For CdSe (wurtzite), we searched for the share of Cd replaced by Zn at which the volume per atom equals 26.7 Å³ to within 0.3 Å³, using PET-OMAD-S as implemented in UPET 0.3.1. Runs could be performed only at 0, 25, 50, 75 and 100 %.

Starting at 100 %, we obtain 22.4 Å³.

Because the first run was made at an extreme setting and its value came out too low, the search can move in one direction only. With 50 %, the result is 25.1 Å³.

Fitting a straight line to the last two points gives an estimate of about 20 %. The next run is at the nearest available setting, 25 %, and gives 26.6 Å³.

The result falls within the tolerance, which completes the search after three runs.